The question: at which biaxial strain in the (11-20) plane does the maximum atomic spin moment of Fe3N (P6_322) reach 2.012 μB, within 0.006 μB? Calculations with PBEsol in GPAW answer it. Only the settings -2, -1, 0, +1 and +2 % are open to us.

The starting point is 0 %. There the value is 1.963 μB. The value lies below the target. One point does not fix the direction. So we try +1 % next, which gives 2.010 μB. This falls within the tolerance. No further runs are needed.